Of 12 crystals of three elements, one is sought whose minimum direct gap comes to 2.35 eV, within 0.20 eV. Each candidate is calculated in turn with PBE0 in VASP 6.6.1. Before these calculations, the structures had been relaxed with LDA.

Known values of the mean atomic mass for all candidates:

| candidate | structure | mean atomic mass (u) |
|---|---|---|
| NaCdP | P6_3mc | 55.5 |
| Si2GeSn | Pmm2 | 61.9 |
| PbTiO3 | P4mm | 60.6 |
| Mg3ZnO4 | Pm-3m | 25.3 |
| Mg3ZnO4 | R-3m | 25.3 |
| Si14SnPb | P-42m | 44.9 |
| GaInSb2 | P-4m2 | 107.0 |
| YTaO4 | I-4m2 | 55.6 |
| Cd3TeS2 | P3m1 | 88.2 |
| Sc3GaO6 | R3 | 30.1 |
| Al2CS | R3m | 24.5 |
| TaAlO4 | I-4m2 | 45.3 |

The search is guided by a trend seen in earlier results for crystals of three elements: where the mean atomic mass is higher, the minimum direct gap is mostly smaller.

First comes TaAlO4. Its minimum direct gap is 4.75 eV. The result is too high. A crystal with a higher mean atomic mass follows, Cd3TeS2 at 88.2 u, and gives 1.50 eV. Too low, so the search moves to a lower mean atomic mass. The choice is Si2GeSn, with 61.9 u, which gives 1.55 eV. To raise the result, a crystal with a lower mean atomic mass is taken: NaCdP (55.5 u). Its result is 1.62 eV. The search ends without a match. From the results so far and the rule that guided the search, the wanted crystal should have a mean atomic mass between 45.3 u and 55.5 u, yet no untried candidate falls in that range. The closest result was 1.62 eV, for NaCdP.